## Matching a chosen maximum zone-centre phonon frequency without LO shift within crystals of space group Imma that contain oxygen

Which of 9 crystals of space group Imma that contain oxygen has a maximum zone-centre phonon frequency without LO shift of 632.3 cm⁻¹, to within 6.0 cm⁻¹? The maximum zone-centre phonon frequency without LO shift is calculated with SevenNet-l3i5 in SevenNet 0.13.0, one candidate at a time.

Each candidate has a known volume per atom from earlier calculations. They are as follows.

| candidate | volume per atom (Å³) |
|---|---|
| LaHfNO2 | 14.017 |
| AlInCdO4 | 12.574 |
| CdAl2O4 | 10.952 |
| CsTeSeO6 | 14.902 |
| Al2CuS2O2 | 12.868 |
| RbTeSeO6 | 14.594 |
| BaYO3 | 17.379 |
| GaBiO3 | 12.086 |
| MgZnSnO4 | 11.855 |

Among crystals of space group Imma that contain oxygen, a larger volume per atom has mostly gone with a lower maximum zone-centre phonon frequency without LO shift in earlier results. The search uses this as a guide, within crystals of space group Imma that contain oxygen. First candidate: BaYO3. It gives 618.1 cm⁻¹. Below the target, so the search moves to a smaller volume per atom. CsTeSeO6, with 14.902 Å³, gives 538.4 cm⁻¹. CsTeSeO6 does not follow the guide: its result is further off. Volume per atom alone does not decide the matter, and the search continues. Since the value is too low, GaBiO3 is chosen for its smaller volume per atom of 12.086 Å³. Its result is 631.1 cm⁻¹. This is the crystal in question, and the search ends.